**Search for the share of Ge replaced by Si that yields a target maximum zone-centre vibration frequency in GeS2 (P4_2/nmc)**

A target maximum zone-centre vibration frequency of 630.15 cm⁻¹ for GeS2 (P4_2/nmc), within 8.00 cm⁻¹, is approached by varying the share of Ge replaced by Si, with each run computed using HSE06+D3(BJ) in the unnamed plane-wave code. Runs could be performed at 0, 25, 50, 75 and 100 % only.

At 25 %, a value of 599.91 cm⁻¹ is obtained.

Being too low, this value is followed by a second run at 50 %, which is needed to determine the direction of change and gives 614.35 cm⁻¹.

A linear estimate from the last two runs places the target near 77 %, so the closest available setting, 75 %, is used next and yields 655.79 cm⁻¹.

No setting meets the tolerance. The neighbouring settings 50 % and 75 % give results either side of the target of 630.15 cm⁻¹, but neither lies close enough. The nearer is 50 %, with 614.35 cm⁻¹, and a straight line between the two results reaches 630.15 cm⁻¹ at about 60 %.